We look among 10 crystals of the NiAs type for one with a bulk modulus of 56.4 GPa, within 5.0 GPa. The bulk modulus is calculated with PBE in VASP 6.6.1, one candidate after another. The following table gives the volume per atom for each candidate. All values come from earlier calculations.

| candidate | volume per atom (Å³) |
|---|---|
| PdSi | 15.888 |
| NiGe | 14.239 |
| GaSb | 24.569 |
| PtSb | 21.418 |
| AlAs | 18.608 |
| GaP | 17.354 |
| YTe | 29.701 |
| PtSi | 16.126 |
| TcN | 9.667 |
| NiSi | 12.855 |

The search is guided by a trend seen in earlier results for crystals of the NiAs type, namely that those with a larger volume per atom mostly have a lower bulk modulus.

The search opens with PtSb, which gives 124.5 GPa. Since the value is too high, we choose GaSb, which has a larger volume per atom of 24.569 Å³. The calculation yields 53.3 GPa. This crystal therefore meets the target of 56.4 GPa within the tolerance, and the search ends after two runs.